Which of 15 crystals of 5 elements has a band gap of 1.389 eV, within 0.070 eV? The band gap is calculated with PW91 in GPAW, one candidate at a time. The structures were relaxed with a different method, r2SCAN, before these calculations. The mean atomic mass is already known for every candidate:

| candidate | structure | mean atomic mass (u) |
|---|---|---|
| MgZn3Cd4Te5Se3 | Pm | 97 |
| Ge2Sn6Te2Se5S | Pm | 96 |
| AlGa3In2Sb2As4 | Cm | 84 |
| Mg3ZnCd4Te5Se3 | Pm | 91 |
| KCdCO3F | P-6m2 | 33 |
| Zn4SiGeSn2N8 | P1 | 44 |
| AlGaInBP4 | Pm | 43 |
| ZrSi2SnSO7 | Cm | 34 |
| KHgCO3F | P-6m2 | 46 |
| AlGa3In2Sb5As | Cm | 96 |
| ZrSiGeSnO8 | Pmmm | 37 |
| Mg2Zn2Cd4Te5Se3 | Pm | 94 |
| Mg2In2CdSiO8 | Cm | 39 |
| ZrSi4Sn3S2O14 | Pm | 35 |
| Zr3Si4SnS2O14 | Pm | 33 |

For crystals of 5 elements, earlier results show that the band gap is mostly smaller where the mean atomic mass is higher. This helps in choosing which candidate to try.

1. The first calculation, for ZrSiGeSnO8, gives 1.289 eV.
2. The value lies below the target, so the next candidate needs a lower mean atomic mass. KCdCO3F, with 33 u, gives 1.994 eV.
3. A linear estimate through the last two points gives a mean atomic mass of about 36 u. The nearest candidate still untried is ZrSi4Sn3S2O14, at 35 u, and it gives 1.363 eV.

This crystal is the one that was looked for, and the search ends after three runs.